Target effective electron mass within crystals that contain carbon

Which of these 14 crystals that contain carbon has an effective electron mass of 0.72 mₑ, give or take 0.05 mₑ? We work through them one by one with LDA runs in VASP 6.6.1. The crystal structures were relaxed beforehand with r2SCAN.

Earlier calculations give the band gap for all candidates, collected in this table.

\begin{tabular}{lr}
\hline
candidate & band gap (eV) \\
\hline
Zn3SiGe2C3S3 (P31c) & 1.37 \\
SrMgC4 (Cmmm) & 1.78 \\
La4C4S3O (Cm) & 1.85 \\
CuCNO (Cm) & 2.27 \\
ZrSiC2 (P3m1) & 0.83 \\
Na2CO3 (C2/m) & 3.86 \\
Si7PbC8 (Pm) & 0.89 \\
MgZn2C3N6 (C2/m) & 2.31 \\
TiSiC2 (P6\_3mc) & 1.10 \\
GeC3O8 (C2) & 4.26 \\
BaMgC4 (Cmmm) & 1.68 \\
Si2C3 (I-4m2) & 1.14 \\
CaMgC4 (Cmmm) & 1.76 \\
ZrSiC2 (R3m) & 0.94 \\
\hline
\end{tabular}

For crystals that contain carbon, past results show band gap and effective electron mass mostly rising together: a larger band gap, a larger effective electron mass. That steers the search.

Run 1 is CuCNO, and the effective electron mass comes out as 1.55 mₑ.

The last result is above the target, so the search moves to a smaller band gap. ZrSiC2 (P3m1), with 0.83 eV, gives 0.70 mₑ.

That settles it: this is the crystal we were looking for.